For Nb3Sb (Pm-3n), the biaxial strain in the (111) plane giving an in-plane stress of 2.6 GPa within 0.6 GPa is located with PBEsol calculations in the unnamed plane-wave code. Calculations are available only at -2, -1, +1 and +2 %.

We start at -1 %, which gives -3.1 GPa. +2 % is chosen next because the value is too low and more stretching needs more tensile stress. It gives 5.4 GPa.

A linear estimate from the last two runs puts the target at about +1.0 %. The nearest setting available is +1 %, which gives 2.8 GPa. The target of 2.6 GPa is thus met within tolerance, after three runs.